For VHI (P6_3/mmc), the pressure is varied until the density of states near the Fermi level comes to 1.05 states/eV per atom within 0.02 states/eV per atom. Runs use VASP 6.6.1 with PBE. The available settings are 0, 2, 4 and 8 GPa. Runs at other settings are not possible.

A first run at 0 GPa yields 1.23 states/eV per atom. Result of the first run, at the edge of the range: too high. The search therefore moves to the only side left and runs 2 GPa, obtaining 1.16 states/eV per atom. A straight line through the last two runs reaches the target at about 5.1 GPa. The nearest available setting, 4 GPa, gives 1.11 states/eV per atom. The last two runs give a linear estimate of about 6.4 GPa, so the next run is at 8 GPa, the nearest available setting. It gives 1.01 states/eV per atom. The search ends without a match: the results for 4 GPa and 8 GPa, adjacent settings, lie on either side of 1.05 states/eV per atom, yet both miss the tolerance. 8 GPa comes closest, giving 1.01 states/eV per atom. Interpolating linearly between them gives about 6.4 GPa.